Which of these 8 crystals of three elements reaches a mean nearest-neighbour distance of 1.937 Å, to within 0.020 Å? To find out, we run PBE calculations in VASP, one crystal after another. Each candidate's mean atomic mass is available from the outset and is listed below.

```
candidate              mean atomic mass (u)
Sn3SeS2 (P-3m1)                        83.2
AlCuIr (half-Heusler)                  94.2
FeCoP (Amm2)                           48.6
ZrAlN (P31m)                           44.1
CuPtIr (P3m1)                         150.3
Ni2TeO6 (P4_2/mnm)                     37.9
MgCd2S3 (P3m1)                         57.6
CoCu2Sn (Cmcm)                         76.2
```

In earlier results for crystals of three elements, the mean nearest-neighbour distance was mostly larger where the mean atomic mass was higher. We use that to pick the next candidate. We start with CuPtIr, which gives 2.652 Å. The result is above the target. Next is CoCu2Sn, whose mean atomic mass is lower at 76.2 u, and it comes out at 2.568 Å. Above target. Going to a lower mean atomic mass, we calculate Ni2TeO6 (37.9 u) and get 1.935 Å. That matches 1.937 Å within the tolerance, so this crystal is the one, found after three runs.